### Screening films with (010) faces for a given electron affinity

Search over 15 films with (010) faces for an electron affinity of 3.67 eV, within 0.10 eV. Method: PBEsol. Program: Quantum ESPRESSO. One candidate per run. From earlier calculations, the candidates have the following values of band gap.

| candidate | crystal structure | film | band gap (eV) |
|---|---|---|---|
| Al3SbAs2(010) | Imm2 | 12.4 Å | 0.5 |
| ZrS2(010) | P2_1/c | 6.3 Å | 0.8 |
| Hf3TiO8(010) | Immm | 10.1 Å | 2.2 |
| BaSeS(010) | Cc | 4.8 Å | 1.7 |
| ZnSiAsP(010) | Cc | 7.7 Å | 0.6 |
| AlGaInP3(010) | Imm2 | 7.9 Å | 1.1 |
| KHS(010) | P2_1/m | 7.3 Å | 3.1 |
| Ga3AsP2(010) | Cm | 11.7 Å | 0.9 |
| Ga3SbAs2(010) | Cc | 10.7 Å | 0.7 |
| CuAgS(010) | Pnma | 5.9 Å | 1.4 |
| AlBN2(010) | Cm | 5.4 Å | 2.2 |
| Al2GaInSb2P2(010) | Cm | 6.2 Å | 0.5 |
| LiBeBO3(010) | P-1 | 4.0 Å | 4.4 |
| Sc3In2N5(010) | Immm | 6.8 Å | 1.2 |
| Zn5SeS4(010) | Cm | 7.7 Å | 2.3 |

For films with (010) faces, earlier results indicate that the electron affinity is mostly smaller where the band gap is larger. The search uses this to decide which candidate to try. The search starts with ZnSiAsP(010). The result is 4.63 eV. Too high, so the search moves to a larger band gap. BaSeS(010) has 1.7 eV and gives 3.61 eV. With 3.61 eV, BaSeS(010) is close enough to 3.67 eV. The search ends after two runs.